## A target electron affinity among films that contain selenium

Among 9 films that contain selenium, I looked for one with an electron affinity of 3.2 eV, within 0.1 eV. I calculated the electron affinity with LAK in VASP, one candidate at a time. All structures come from an earlier relaxation with PBEsol, and I used them as they were.

For reference, this table shows the band gap of each candidate from earlier calculations.

```
candidate,crystal structure,film,band gap (eV)
PbSe(110),–,"9 Å, Pb at the surface",1.511
ZnSe(10-10),wurtzite,13.8 Å,2.515
HgSe(110),–,"9 Å, Se at the surface",0.870
Ge5Te2Se2S(11-20),R3m,8.0 Å,0.744
Cd2Hg3Te4Se(100),Imm2,6.8 Å,1.272
MgCdSeS(11-20),R3m,8.3 Å,2.937
Mg2TeSe(11-20),–,"9 Å, Se at the surface",3.496
Ge3Sn3Se4O8(001),–,"8 Å, Se at the surface",0.545
Pb2SeS(110),P4/mmm,12.0 Å,1.547
```

For films that contain selenium, the earlier data suggest a pattern: the band gap and the electron affinity mostly move in opposite directions. So when I needed a smaller electron affinity, I looked at candidates with a larger band gap.

The first candidate was HgSe(110). Its electron affinity came out as 4.6 eV. Too high. I picked MgCdSeS(11-20) next, with a larger band gap of 2.937 eV, and obtained 3.6 eV. That is too high, so I moved to a crystal with a larger band gap: Mg2TeSe(11-20), at 3.496 eV. It gave 2.9 eV. After three runs, I stopped the search without a match. Judging from the results so far and the rule that guided the search, the wanted crystal should have a band gap between 2.937 eV and 3.496 eV, but none of the untried candidates lies in that range. The closest result was that of Mg2TeSe(11-20), at 2.9 eV.